## A wanted band gap for LaAlO3 (cubic perovskite) by adjusting the biaxial strain in the (001) plane

At which biaxial strain in the (001) plane does the band gap of LaAlO3 (cubic perovskite) reach 3.12 eV, within 0.02 eV? Runs with PBEsol in Quantum ESPRESSO answer this. The available settings are 0, +0.8, +1.6 and +2.4 %. No other setting can be run.

A first run at 0 % yields 3.43 eV.

The search began at the limit of the available settings, and the result there was too high. With only one direction left open, the next run took +0.8 % and returned 3.28 eV.

By a straight line through the last two runs, the target lies at about +1.65 %. Taking the nearest setting, +1.6 %, the result is 3.13 eV.

This is within the tolerance. The search is complete after three runs.